Question: which of 10 crystals of space group C2/m reaches a band gap of 0.7 eV, within 0.1 eV? Candidates are taken one by one and calculated with PBEsol+D3(BJ) in GPAW. All structures used here come from an earlier relaxation with PBE+D3(BJ). The mean atomic mass of each candidate is already known and is listed below.

```
candidate,mean atomic mass (u)
LiBiCl4,60
CuBr2,74
ZnCd2Cl6,56
Mg2ZnCl6,36
GeSn2Se6,87
AlBr3,67
Cd2HgCl6,71
InS,73
Sb2S3,68
BiSbTe3,143
```

To choose among the candidates, we use what earlier results show for crystals of space group C2/m: a higher mean atomic mass mostly comes with a smaller band gap.

1. First calculated: Cd2HgCl6, giving 2.5 eV.
2. Too high, so a higher mean atomic mass is wanted next. GeSn2Se6, with 87 u, gives 0.0 eV.
3. A linear estimate through the last two points gives a mean atomic mass of about 83 u. The remaining crystal closest to that is CuBr2, at 74 u. It comes out at 0.0 eV.
4. That is below the target, so the next candidate has a lower mean atomic mass: InS, at 73 u. It gives 0.7 eV.

Since this lies within the tolerance, the search ends with this crystal.